# Finding the pressure that gives LaC2 (I4/mmm) a chosen minimum optical phonon frequency

At which pressure does the minimum optical phonon frequency of LaC2 (I4/mmm) reach 264.11 cm⁻¹, within 3.00 cm⁻¹? This section answers the question with PET-OMat-S calculations in UPET 0.3.1. Calculations are available at 0, 4, 8 and 12 GPa and at no other settings.

The first run, at 12 GPa, gives 319.49 cm⁻¹.

The first run used a setting at one end of the range, and its value came out too high. Only settings on one side remain, so the next run uses 8 GPa. It gives 302.93 cm⁻¹.

From the last two runs, a linear estimate gives about -1.4 GPa. The run at 0 GPa, the nearest setting available, yields 262.14 cm⁻¹.

This meets the tolerance, and the search finishes.